Calculations with r2SCAN in the unnamed code, one candidate at a time, look for a static permittivity of 20.9 within 0.6 among 14 crystals that contain sulfur. The minimum direct gap of the candidates, from earlier calculations:

```
candidate    structure  minimum direct gap (eV)
Lu4S5O              C2                     2.93
LiZnPS4            I-4                     3.50
MgCd2Se2S        I-4m2                     1.85
Mg2SeS           I-42d                     3.63
MgCdS2            P3m1                     2.49
LaNbS4          I4_1/a                     1.58
Zr2As3PS12          Pm                     1.61
LiCdAgSiS4         I-4                     2.44
Na2H6SeSO10         P1                     4.81
Mg2InAgS4        I-42m                     2.22
LiCuS         P6_3/mmc                     1.31
In2TeS          Pmn2_1                     1.59
RbInS2          I4/mcm                     2.72
BaS          rock salt                     2.69
```

The search is guided by earlier results for crystals that contain sulfur: where the minimum direct gap is larger, the static permittivity is mostly lower.

1. Starting with LiZnPS4: static permittivity 7.3.
2. Since the target is undershot, the next candidate is MgCd2Se2S, whose minimum direct gap is smaller at 1.85 eV, and it returns 8.4.
3. Below the target, so a smaller minimum direct gap is tried next. LiCuS, at 1.31 eV, gives 37.5.
4. By a straight line through the last two results, the target lies near a minimum direct gap of 1.62 eV. Zr2As3PS12, at 1.61 eV, comes nearest and gives 10.6.
5. The last two results, joined linearly, point to a minimum direct gap of about 1.50 eV. Of those left, LaNbS4 is closest (1.58 eV). Result 21.1.

Match found after five runs: this crystal meets 20.9 within tolerance.